## Crystals that contain zinc: selection by effective hole mass

Calculations with LDA in VASP 6.6.1, made for one candidate at a time, are used to identify which of 12 crystals that contain zinc has an effective hole mass of 0.679 mₑ, within 0.030 mₑ. Structural relaxation preceded the calculations and was carried out with PBE.

For each candidate, the band gap is known from earlier calculations and is given here.

| candidate | structure | band gap (eV) |
|---|---|---|
| Zn4Si2GeSnN8 | P1 | 1.8 |
| Y3ZnTlP4 | P-43m | 1.0 |
| ZnCd4S5 | Imm2 | 0.9 |
| ZnPbSeS | R3m | 1.0 |
| Zn2Cd3HgS6 | P3m1 | 0.5 |
| ZnCd4Se5 | Imm2 | 0.3 |
| Zn2SiGeN4 | Pc | 2.4 |
| MgZnSe2 | P6_3mc | 1.3 |
| Zn3CdSeS3 | Cm | 1.2 |
| MgHfZnSe4 | C2/m | 0.9 |
| Zn2SiSnN4 | Pc | 1.2 |
| Zn2CdSe2S | Cm | 0.7 |

Earlier results for crystals that contain zinc show that those with a larger band gap mostly have a larger effective hole mass, and this guides the choice.

First in line is Zn4Si2GeSnN8. Its calculated effective hole mass is 0.631 mₑ.

Too low a result leads to Zn2SiGeN4, a candidate with a larger band gap (2.4 eV). The calculation gives 0.680 mₑ.

With this value inside the tolerance, the search is complete after two runs.